## Screening crystals of space group Cm by bulk modulus

Our aim was to identify, among 12 crystals of space group Cm, a crystal with a bulk modulus of 84.09 GPa to within 7.00 GPa. Each candidate's bulk modulus was calculated in turn with PBE in GPAW 26.7.0. The volume per atom of each candidate is known from earlier calculations and is listed in the table below.

| candidate | volume per atom (Å³) |
|---|---|
| SiGe3Sn2 | 27.06 |
| TaNbP2 | 15.95 |
| Si11Ge | 20.77 |
| AlGa3Bi2As2 | 28.27 |
| Sc2AlInN4 | 11.12 |
| GeSnS2 | 23.18 |
| GaInAs2 | 26.60 |
| Cs2Rb2Se3S3 | 36.09 |
| Ge3C | 17.55 |
| Zn2CdSe2S | 24.14 |
| CuAu2TeS3I | 29.09 |
| GeSnTeS | 27.00 |

Earlier results for crystals of space group Cm show that those with a larger volume per atom mostly have a lower bulk modulus, and this was used to guide the choice of candidates.

1. The search opened with GeSnS2, which gave 35.13 GPa.
2. As that fell short of the target, Ge3C followed, a crystal with a smaller volume per atom (17.55 Å³), and it gave 84.90 GPa.

The search therefore stopped with this crystal as the one being looked for.